We calculate the volume per atom of 9 crystals of space group P4/mbm that contain boron with PET-OMat-S in UPET, one candidate at a time, until one comes within 0.100 Å³ of 12.885 Å³. The following table gives the mean atomic mass of each candidate, known before the search starts.

```
candidate,mean atomic mass (u)
Nb2CrB2,52
Ta3B2,113
YB4,26
Mg2NiIr5B2,109
Ta2NbB2,95
LaB2C2,37
YB2C2,27
GdB2C2,41
Nb3B2,60
```

Earlier results for crystals of space group P4/mbm that contain boron show that those with a higher mean atomic mass mostly have a larger volume per atom. This guides which candidate to try next.

For LaB2C2, the first candidate, we get 11.568 Å³. We need to go up, so we try Nb3B2, whose mean atomic mass of 60 u is higher. The calculation gives 12.876 Å³. The result lies within the tolerance, which makes this crystal the answer.